Using WC in PySCF 2.15.1, we look for the biaxial strain in the (001) plane at which the band gap of FeF2 (rutile) equals 0.523 eV to within 0.002 eV. All structures used here were first relaxed with r2SCAN. We can run the calculation at -1, 0, +1 and +2 %, and at no other setting.

At 0 %, the first calculation gives 0.518 eV. This is too low, and one run does not tell us which way to go, so a second run is made at +2 %. It gives 0.404 eV. That took us further from the target, so the next run is at -1 % instead, giving 0.523 eV. With this result inside the tolerance, the search is complete. It took three runs in total.